The search seeks, among 12 crystals that contain selenium, one with a band gap of 1.02 eV to within 0.07 eV, calculating each candidate in turn with rev-vdW-DF2 in CP2K 2026.2. Structural relaxation preceded the calculations and was done with r2SCAN.

The candidates, with their known mean atomic mass:

\begin{tabular}{lrr}
\hline
candidate & structure & mean atomic mass (u) \\
\hline
SrSe & rock salt & 83.3 \\
AlInTl2Se4 & I-42m & 108.3 \\
ZnSnPbSe4 & I-4 & 101.0 \\
Ag2Se & Cmce & 98.2 \\
ZnGePbSe4 & I-4 & 94.4 \\
Zn5TeSeS3 & Imm2 & 63.0 \\
RuPSe & P2\_1/c & 70.3 \\
ZnHgSeS & P3m1 & 94.3 \\
ZnSiPbSe4 & I-4 & 88.1 \\
ZrSe2 & Pca2\_1 & 83.1 \\
Sn4PbTe4Se & I4/mmm & 127.1 \\
TaCu3SeS3 & R3m & 68.3 \\
\hline
\end{tabular}

The choice is guided by earlier results for crystals that contain selenium, in which the band gap is mostly smaller where the mean atomic mass is higher.

ZnGePbSe4 is taken first and gives 0.61 eV. Too low, so the search turns to a lower mean atomic mass, choosing SrSe (83.3 u), which gives 2.09 eV. The last two results, joined by a straight line, point to a mean atomic mass near 91.3 u. Among those left, ZnHgSeS at 94.3 u is closest, and it gives 0.16 eV. From the last two results, a linear estimate gives a mean atomic mass of about 89.4 u. The closest candidate left is ZnSiPbSe4 (88.1 u), which gives 0.98 eV. This meets the target of 1.02 eV within the tolerance, so the crystal is the one looked for.